This search covers 10 films that contain arsenic and looks for an ionisation energy of 4.8 eV within 0.1 eV, using HSE06 as implemented in the unnamed plane-wave code for one candidate after another. Keep in mind that the geometries were taken from an r2SCAN relaxation done beforehand. The following table collects the band gap of the candidates from earlier calculations.

| candidate | crystal structure | film | band gap (eV) |
|---|---|---|---|
| FeAsSe(010) | P2_1/c | 11.6 Å | 0.4 |
| Al3InBAs5(11-20) | R3m | 5.9 Å | 0.6 |
| In2AgAsSe2(100) | I-4m2 | 10.7 Å | 0.2 |
| CuGeAsSe(11-20) | R3m | 3.9 Å | 1.7 |
| GaInAs2(11-20) | R3m | 8.3 Å | 1.7 |
| CuPbAsO4(001) | P-1 | 15.0 Å | 2.9 |
| Al2CuAsSe2(100) | I-4m2 | 7.9 Å | 0.8 |
| BiAsSe(110) | Pnma | 3.5 Å | 0.8 |
| Ga3InSb2As2(11-20) | P3m1 | 10.7 Å | 1.2 |
| BaHfAs2(11-20) | R-3m | 8.0 Å | 0.8 |

A useful guide for films that contain arsenic: in earlier results, a larger band gap mostly came with a higher ionisation energy. We choose candidates with this in mind.

First up is Al3InBAs5(11-20), with a result of 5.0 eV. Too high. The next candidate is FeAsSe(010), with a smaller band gap of 0.4 eV, and it gives 4.8 eV. This is within the tolerance, so the search ends with this crystal after two runs.